### Screening crystals that contain hafnium by transverse speed of sound

The task: among 10 crystals that contain hafnium, find one with a transverse speed of sound of 3.3 km/s, within 0.1 km/s. Each candidate is calculated in turn with PET-OMat-S in UPET 0.3.1.

Below is the volume per atom of each candidate, taken from earlier calculations.

| candidate | volume per atom (Å³) |
|---|---|
| HfNb3N4 (C2/m) | 11.108 |
| HfTiN2 (P4/mmm) | 10.778 |
| HfCu3 (P6_3/mmc) | 14.560 |
| Hf3Ga3Mo2 (P6_3/mcm) | 17.663 |
| HfSnC2 (P3m1) | 16.213 |
| HfVCN (P4/mmm) | 10.776 |
| ZrHf4N5 (R-3m) | 11.754 |
| HfTaSi3Ge (Cm) | 16.133 |
| HfV3O8 (Immm) | 10.923 |
| Hf6AlSn (Pm-3) | 21.232 |

The choice is guided by earlier results. In crystals that contain hafnium, a larger volume per atom mostly comes with a lower transverse speed of sound.

The search begins with HfTiN2. It gives 3.8 km/s. Too high. We move to a larger volume per atom and pick ZrHf4N5 (11.754 Å³). The result is 3.3 km/s. It meets the tolerance. This crystal is the answer, found after two runs.